We look for a crystal with an elastic constant C13 of 146.3 GPa, within 4.0 GPa, among 10 crystals of four elements, calculating one candidate after another with SevenNet-0 in SevenNet. The table that follows sets out the volume per atom for each candidate, taken from earlier calculations.

```
candidate,structure,volume per atom (Å³)
MgZnCd2O4,P4/mmm,12.056
ZrHf2TiSe8,I-42m,23.288
La2Co3AuSi4,P-4m2,16.937
CaNi4Si2Pb,P-6m2,16.380
Sr2HfTaO6,P4/mmm,13.849
FeCo2MoP2,P-62m,11.626
K6IBrO2,P4/mmm,30.204
AlGa2SbP2,P3m1,23.208
AlGaInAs3,P3m1,25.572
FePbCO2,P4/mmm,11.870
```

Previous results for crystals of four elements suggest a useful rule: where the volume per atom is larger, the elastic constant C13 is mostly lower. The search makes use of this. Beginning with K6IBrO2, we obtain an elastic constant C13 of 9.4 GPa. That is too low, so the next candidate should have a smaller volume per atom: FeCo2MoP2, with 11.626 Å³. It gives 144.6 GPa. With that result, the search has found its crystal, after two runs.